The minimum direct gap of AlGa2N3 (Immm) depends on the strain along [100] under uniaxial stress. We seek the setting that gives 2.891 eV, within 0.006 eV, using calculations with TASK in GPAW 26.7.0. All structures entered the calculations in the form obtained from an earlier relaxation with PBEsol. The search is restricted to the settings at which runs can be performed, namely -3, -2, -1 and 0 %.

The calculation at 0 %, our starting point, gives 2.802 eV. The first run was placed at one end of the range of settings, and its result came out too low. Only settings on one side are left to try, so the search moves to -1 %, which gives 2.854 eV. From a linear estimate based on the last two runs, the target should be reached at about -1.7 %. The run at -2 %, the nearest possible setting, gives 2.893 eV. This value is close enough to 2.891 eV, and the search is complete after three runs.